**How the strain along [1-100] under uniaxial stress can be chosen to give SrGa2 (P6/mmm) a set density**

We now ask at which strain along [1-100] under uniaxial stress the density of SrGa2 (P6/mmm) reaches 4.846 g/cm³, to within 0.007 g/cm³, and we answer this with calculations using r2SCAN in VASP 6.6.1. The only settings at which we can run the calculation are 0, +1.5, +3 and +4.5 %.

The first run, at 0 %, gives 4.899 g/cm³. To correct a value that is too high, we use the fact that stretching a crystal usually lowers its density. It points to +3 % as the next setting, for which we find 4.804 g/cm³. A straight line through the last two runs reaches the target at about +1.7 %. The nearest available setting is +1.5 %, which gives 4.850 g/cm³. This meets the target of 4.846 g/cm³ within the tolerance, which brings the search to an end.